This entry seeks, among 10 crystals that contain zinc, one with a bulk modulus of 131 GPa, within 4 GPa. The bulk modulus is calculated for one candidate at a time with MACE-MPA-0+D3(BJ) in MACE.

From earlier calculations, the mean nearest-neighbour distance of every candidate is already known:

```
candidate                   mean nearest-neighbour distance (Å)
ScZnInO4 (R3m)                                            2.043
MgZn2Be2O5 (Cm)                                           1.764
ScZn2Al3O8 (Cm)                                           1.903
CsZnCl3 (cubic perovskite)                                2.704
MnZnPCl (R3m)                                             2.363
ZnTe (wurtzite)                                           2.650
ZnAl2SnO6 (P-3m1)                                         1.901
ZnH2O2 (P-3m1)                                            1.206
Mg2Zn5O7 (R3m)                                            1.985
ZnAl4As4Se (R3m)                                          2.436
```

Among crystals that contain zinc, a larger mean nearest-neighbour distance has mostly gone with a lower bulk modulus in earlier results, and the search uses this to choose. The search opens with MgZn2Be2O5, whose bulk modulus comes out as 144 GPa. Since the result exceeds the target, ZnAl2SnO6 follows, its mean nearest-neighbour distance being larger at 1.901 Å. The result is 129 GPa. That value meets the target of 131 GPa, so this crystal is the one looked for.